To find the biaxial strain in the (100) plane that gives Si2GeSn3N8 (Pm) a minimum direct gap of 0.94 eV (within 0.01 eV), I ran VASP 6.6.1 with PBE at several settings. We can only run it at -1, 0, +1 and +2 %.

The first run, at +1 %, gave 1.01 eV. That was above the target, and one run can't show the direction. A second run at +2 % gave 0.94 eV. This lies within the tolerance of the target. The search took two runs.